The aim is to find the strain along [001] under uniaxial stress at which YCoCuP2 (I-4m2) has a density of 6.397 g/cm³, within 0.005 g/cm³. The density is calculated with PBE in Quantum ESPRESSO. Runs are possible only at the following settings: -4.5, -3, -1.5 and 0 %.

Starting point: 0 %, with a result of 6.307 g/cm³.

−1.5 % is chosen next because the value so far is too low and stretching a crystal usually lowers its density. It gives 6.335 g/cm³.

By a linear estimate through the last two points, the target lies at about −4.8 %. The next run uses −4.5 % and yields 6.399 g/cm³.

The result matches 6.397 g/cm³ within the tolerance. The search ends here.